# Which of the crystals that contain boron meets a target band gap

Which of 13 crystals that contain boron has a band gap of 5.88 eV, within 0.20 eV? The band gap is calculated with r2SCAN in Quantum ESPRESSO, one candidate at a time. All calculations use structures previously relaxed with PBE. For guidance, the mean atomic mass of each candidate is given here.

| candidate | mean atomic mass (u) |
|---|---|
| AlB5N6 (P31m) | 14 |
| Na7AgB4O10 (P1) | 21 |
| SrBPF10 (P-62m) | 25 |
| ZrHfIr6B (P4mm) | 159 |
| YScB2O6 (R-3) | 25 |
| ScAl2BP4 (P3m1) | 29 |
| B2PN (P3m1) | 17 |
| B3PN2 (Imm2) | 15 |
| Cr5B3 (I4/mcm) | 37 |
| ReB4 (Immm) | 46 |
| B2PN (P4/mmm) | 17 |
| CoNiB2 (P4/mmm) | 35 |
| Nb3B4 (Immm) | 46 |

In earlier results for crystals that contain boron, those with a higher mean atomic mass mostly have a smaller band gap. The choice of candidate follows this trend.

Candidate one is CoNiB2, at 0.00 eV.

This is too low, so the next candidate has a lower mean atomic mass: AlB5N6, at 14 u. It gives 5.74 eV.

This crystal fits the target, and no further candidates are needed.